### Locating a chosen density among crystals of space group Cmmm

This section searches 11 crystals of space group Cmmm for a crystal with a density of 5.1 g/cm³, to within 0.2 g/cm³. Each candidate in turn is calculated in VASP with PBE. Already available for all candidates is the mean atomic mass, listed in the following table.

| candidate | mean atomic mass (u) |
|---|---|
| Al3BSb2 | 56 |
| LiSi4 | 24 |
| Lu4ZrO | 135 |
| TiAl2 | 34 |
| BaO3 | 46 |
| Hf2Si3 | 88 |
| Ho3N | 127 |
| Se | 79 |
| NbSiO4 | 31 |
| CuH4 | 14 |
| NaMg2Si2 | 26 |

Among crystals of space group Cmmm, a higher mean atomic mass has mostly gone together with a higher density in earlier results, and the search makes use of this.

1. The search starts with CuH4. Its density is 1.9 g/cm³.
2. The result lies below the target. The next candidate therefore has a higher mean atomic mass, namely Se at 79 u, and gives 4.2 g/cm³.
3. Since the value falls short of the target, the search moves to Hf2Si3, whose mean atomic mass of 88 u is higher. Its result is 5.1 g/cm³.

This crystal is the one sought, and the search ends after three runs.